Screening crystals of two elements by degree of spin polarisation near the Fermi level

Question: which of 9 crystals of two elements has a degree of spin polarisation near the Fermi level of 40.2 %, within 2.0 %? We calculate the degree of spin polarisation near the Fermi level with PW91 in FLEUR, one candidate at a time. Before these calculations, the structures had been relaxed with LDA. The table lists the known mean atomic mass of each candidate.

```
candidate  structure  mean atomic mass (u)
FeNi4           Immm                    58
CoRh            Cmmm                    81
CoRh            R-3m                    81
Co2W       CdI2 type                   101
NiPt2       fluorite                   150
FePt          P4/mmm                   125
Fe2Pd3          R-3m                    86
MnGa          P4/mmm                    62
VO2         fluorite                    28
```

Earlier results on crystals of two elements link the two properties. Where the mean atomic mass is higher, the degree of spin polarisation near the Fermi level is mostly lower, and this guides which candidate to try. The first crystal calculated is FeNi4. Result: 69.8 %. Above target. Next is Co2W, with a higher mean atomic mass of 101 u. Result: 39.8 %. This is the crystal that was sought, with a value matching 40.2 %.